Take 13 crystals that contain vanadium. We look for a density of states near the Fermi level of 0.50 states/eV per atom, with a tolerance of 0.03 states/eV per atom. We calculate one crystal after another with r2SCAN in VASP 6.6.1. Earlier calculations already give the volume per atom for each candidate. The table shows them.

| candidate | volume per atom (Å³) |
|---|---|
| VMn (CsCl type) | 11.63 |
| VWSi2C4 (P3m1) | 11.16 |
| Hf2VPtSi4 (Pm) | 15.94 |
| NbVSi3C5 (P3m1) | 11.29 |
| VH2 (fluorite) | 6.13 |
| V2Ru3MoSi3 (Amm2) | 13.65 |
| VMoB2 (Amm2) | 9.68 |
| RbLaV2O6 (Fm-3m) | 11.48 |
| TaVN2 (Cm) | 11.82 |
| VTlAgF6 (F-43m) | 17.12 |
| V2Se5 (I4/mmm) | 34.16 |
| TaNbVN3 (Amm2) | 10.14 |
| HfVWC3 (P3m1) | 10.54 |

Earlier results give us a hint for crystals that contain vanadium. Those with a larger volume per atom mostly have a higher density of states near the Fermi level as well. We let this guide the choice.

The search begins with VH2. Its density of states near the Fermi level is 0.45 states/eV per atom. That is too low. So we want a crystal whose volume per atom is larger. We take VMoB2, with a volume per atom of 9.68 Å³. It gives 0.44 states/eV per atom. The result for VMoB2 moved away from the target. That goes against the rule of thumb. So the volume per atom is not all that matters. We fell short. So we pick NbVSi3C5, which has a larger volume per atom of 11.29 Å³. The result is 0.32 states/eV per atom. That is a step back. NbVSi3C5 moved away from the target, against the trend. So the volume per atom alone does not decide it. We fell short. So we pick Hf2VPtSi4, which has a larger volume per atom of 15.94 Å³. The result is 0.51 states/eV per atom. That result falls inside the tolerance. The search ends here with this crystal, after four runs.